**Adjusting the biaxial strain in the (10-10) plane to set the volume per atom of Ga2InCuO4 (P-6m2)**

For Ga2InCuO4 (P-6m2), we searched for the biaxial strain in the (10-10) plane yielding a volume per atom of 12.26 Å³ within 0.03 Å³, with each run calculated at the MACE-MPA-0+D3(BJ) level in MACE. Runs can be carried out only at -1.6, -0.8, 0, +0.8 and +1.6 %, with no intermediate settings.

We began at 0 %, which yields 12.13 Å³.

So far the value is too low. It is known that stretching a crystal usually gives it more volume, and the search therefore continues with +1.6 %, for which we obtain 12.40 Å³.

According to a linear estimate from the last two runs, the target is reached at about +0.77 %. At +0.8 %, the closest available setting, we find 12.27 Å³.

Since this is within the tolerance, the search is complete after three runs.